## Dependence of the mean nearest-neighbour distance of Au3Pd3Sn2 (Pmm2) on the pressure

The question here is which pressure gives Au3Pd3Sn2 (Pmm2) a mean nearest-neighbour distance of 2.78 Å, within 0.01 Å. It is answered by a series of r2SCAN calculations in VASP. Calculations are available only at the settings 0, 4, 8 and 12 GPa.

The first run, at 0 GPa, gives 2.84 Å.

The value so far is too high. Since pressure usually brings the atoms closer together, the next run used 4 GPa, which gave 2.82 Å.

A straight line fitted to the previous two runs crosses the target at about 12.0 GPa. The next calculation uses the closest available setting, 12 GPa, and yields 2.78 Å.

Since this value is within the tolerance of the target value, no further runs are needed.